Finding a chosen formation energy among crystals that contain potassium

Among 15 crystals that contain potassium, one is wanted with a formation energy of -1.4757 eV/atom, give or take 0.1000 eV/atom. The formation energy comes from LDA calculations in SIESTA 5.4.2, run for one candidate at a time. Here are the candidates together with their mean nearest-neighbour distance, as found in earlier calculations.

```
candidate,mean nearest-neighbour distance (Å)
K3LiNb4O12 (R3m),2.04
K2ZnHgAs2 (P-6m2),2.84
KMgHBr2 (Pmmm),2.50
KTaO3 (cubic perovskite),2.14
KBa2BrO6 (Fm-3m),2.09
K5Ba2Sb3 (I4/mmm),3.51
KNaTaNbO6 (Pmmm),2.13
KInSeO (Pmm2),2.33
KNaLi2Te2 (Pccm),2.93
KMgF3 (cubic perovskite),2.12
KIn2Cl3 (Immm),3.05
Cs5KCl6 (C2/m),3.35
KTiSn2O6 (Amm2),1.99
KLiSe (P4/nmm),2.80
KNaLi2Te2 (Pmma),2.94
```

As a guide, earlier results show that crystals that contain potassium with a larger mean nearest-neighbour distance mostly have a higher formation energy.

Starting with KLiSe, the calculation gives -1.3588 eV/atom. Since the result is above the target, a crystal with a smaller mean nearest-neighbour distance comes next. KMgHBr2, at 2.50 Å, gives -1.4944 eV/atom. That is close enough to -1.4757 eV/atom, which makes this the crystal the search was after.